The question is which pressure brings the mean nearest-neighbour distance of BaO (rock salt) to 2.737 Å, within 0.003 Å. Calculations with PBEsol in Quantum ESPRESSO answer it. The available settings are 0, 1.5, 3 and 6 GPa. No others can be run.

Starting at 6 GPa yields 2.696 Å. So far the result is too low. Since pressure usually brings the atoms closer together, the next setting is 3 GPa. It gave 2.724 Å. A straight line through the last two results points to roughly 1.6 GPa. The next run uses 1.5 GPa, the nearest setting. It yields 2.739 Å. This is close enough to 2.737 Å. The search is complete.